# Finding a given minimum direct gap among crystals that contain strontium

Which of 10 crystals that contain strontium has a minimum direct gap of 0.395 eV, within 0.060 eV? I calculated the minimum direct gap for one candidate at a time, using WC in GPAW 26.7.0. Before these calculations, the structures were relaxed with r2SCAN, a different method. For every candidate, the mean atomic mass is known in advance:

| candidate | structure | mean atomic mass (u) |
|---|---|---|
| Sr6BiPN2 | Fm-3m | 79 |
| SrCaTaGaO6 | I-4 | 47 |
| Sr3As4 | Fdd2 | 80 |
| Sr6BiAsN2 | Fm-3m | 84 |
| Sr2ZnP2 | I4/mmm | 61 |
| Sr6BiSbN2 | Fm-3m | 88 |
| Sr6GeO8 | Fm-3m | 48 |
| SrMg2As2 | P-3m1 | 57 |
| SrTi2SnO6 | Amm2 | 40 |
| SrPt2PbO6 | P-6m2 | 78 |

Among crystals that contain strontium, a higher mean atomic mass has mostly gone with a smaller minimum direct gap in earlier results. That guided the choice here.

For Sr2ZnP2, the first candidate, the result is 0.912 eV. Since the value is too high, the next choice is SrPt2PbO6, whose mean atomic mass is higher at 78 u. The result is 1.432 eV. Contrary to expectation from mean atomic mass, the result for SrPt2PbO6 lies further from the target. The search continues with another candidate. Since the value is too high, the next choice is Sr6BiSbN2, whose mean atomic mass is higher at 88 u. The result is 0.289 eV. A straight line through the last two results puts the target at a mean atomic mass of about 87 u. Of those left, Sr6BiAsN2 comes nearest (84 u), and it gives 0.390 eV. This crystal is the one being sought, so the search ends after four runs.